For SiBPN4 (R3), find the biaxial strain in the (10-10) plane at which the electronic permittivity comes to 3.579 within 0.005. Each run is a calculation with r2SCAN in the unnamed plane-wave code. At settings other than 0, +1.5, +3 and +4.5 %, no runs are possible.

Run one is made at 0 % and gives 3.555.

Result of the first run: too low, at an extreme setting. That leaves the settings on one side only. Next: +3 %, which gives 3.608.

Next comes +1.5 %, the available setting nearest to +1.4 %, where a straight line through the last two runs reaches the target. It gives 3.577.

The search therefore ends here, after three runs, with a result close enough to 3.579.